We want the biaxial strain in the (100) plane that brings the strain normal to the plane of TiNbAl6 (C2/m) to 0.720 %, to within 0.080 %. Calculations with LDA in VASP are used to find it. Calculations are available only at the following settings: -2, -1, +1 and +2 %.

A first run at +2 % yields −0.791 %. The current value is too low. Since a crystal that is stretched in a plane usually gets thinner across it, the next setting has to lie on the side that corrects this, which is −1 %. It gives 0.384 %. A straight line through the last two runs reaches the target at about −1.9 %. The nearest setting available is −2 %, which gives 0.761 %. This meets the target within the tolerance, and the search is complete after three runs.

The following table gives each run from the steps above, in the order in which they were made.

```
strain (%)	normal strain (%)
2	-0.791
-1	0.384
-2	0.761
```